Which of 9 crystals of space group P3m1 that contain sulfur has an effective electron mass of 0.13 mₑ, within 0.01 mₑ? To find out, we run PBEsol+D3(BJ) calculations in GPAW 26.7.0, one candidate per run. These calculations start from structures relaxed earlier with another method, namely PBE+D3(BJ).

We can write down the minimum direct gap for each candidate, since earlier calculations already give it:

\begin{tabular}{lr}
\hline
candidate & minimum direct gap (eV) \\
\hline
Ga3InS4 & 1.14 \\
Sn4SeS7 & 1.04 \\
Sn4Se3S5 & 0.87 \\
GaIn3Se2S2 & 0.48 \\
Sn2SeS3 & 1.01 \\
Ga4TeSe2S & 0.51 \\
Ga6In2Se5S3 & 0.67 \\
Sn3SeS5 & 1.12 \\
Al4TeSe2S & 1.24 \\
\hline
\end{tabular}

Here is what guides the choice: among crystals of space group P3m1 that contain sulfur, a larger minimum direct gap mostly goes with a larger effective electron mass, going by earlier results.

First up is Sn4Se3S5, at 0.31 mₑ.

The result exceeds the target, and the search turns to a smaller minimum direct gap. The choice is GaIn3Se2S2, at 0.48 eV, which yields 0.09 mₑ.

If the change between the last two results were linear, the target would sit at a minimum direct gap of about 0.55 eV. Among those left, Ga4TeSe2S is closest at 0.51 eV. It gives 0.11 mₑ.

Below the target. Next is Ga6In2Se5S3, whose minimum direct gap is larger at 0.67 eV, giving 0.12 mₑ.

So the search is over, since this crystal is the one being looked for.